Out of 14 crystals of space group Cc that contain nitrogen, we look for one with a lattice parameter c of 6.28 Å, within 0.05 Å, and compute the lattice parameter c one candidate at a time with PET-OMat-S in UPET. The table gives the mean atomic mass of each candidate, which we know from the start:

| candidate | mean atomic mass (u) |
|---|---|
| HfGe2N4 | 54.25 |
| TiMoN2 | 42.96 |
| HfSi2N4 | 41.53 |
| RuWN2 | 78.23 |
| SiGeN2O | 28.95 |
| ZrHf3N2 | 109.12 |
| Ga3Sb2N | 77.78 |
| Ga3P2N | 47.52 |
| Si2GeN4 | 26.40 |
| Ga3As2N | 62.17 |
| YZnSiN3 | 37.40 |
| AlGa2N3 | 34.74 |
| Ge2SiN4 | 32.77 |
| Ge2PNO | 41.25 |

Earlier results for crystals of space group Cc that contain nitrogen show that those with a higher mean atomic mass mostly have a larger lattice parameter c. We use that to pick which candidate to try.

First up is YZnSiN3. It comes out at 5.13 Å. That lands too low. We choose RuWN2, which has a higher mean atomic mass of 78.23 u, and get 5.69 Å. The result is below the target, so we go for a higher mean atomic mass. With ZrHf3N2, at 109.12 u, we get 6.23 Å. This crystal meets 6.28 Å, and we need to look no further.